**A search for a given minimum direct gap among crystals of space group R3**

In this exercise, the minimum direct gap of 11 crystals of space group R3 is calculated one at a time with PW91 in GPAW 26.7.0 until one comes within 0.100 eV of 3.537 eV. Before these calculations, the structures had been relaxed with another method, PBE. Known in advance is the mean atomic mass of each candidate, as listed here:

```
candidate	mean atomic mass (u)
Al2GaInO6	33
AlGa3O6	33
Ge3Sn3N8	49
Li2TaSbO6	41
AlGaO3	29
ZrTiZn2O6	37
KLiNb2O6	33
Hf3Ge3N8	62
Al3GaO6	25
ZnPdPb2O6	68
Li2TaNbO6	38
```

To pick the next candidate, we use a trend seen in earlier results for crystals of space group R3: a higher mean atomic mass mostly comes with a smaller minimum direct gap.

We start with Hf3Ge3N8. Its minimum direct gap comes out as 1.240 eV.

The result is too low, so the search moves to a lower mean atomic mass. For Li2TaNbO6, with 38 u, the value is 3.576 eV.

Here the search ends, since this is the crystal we wanted.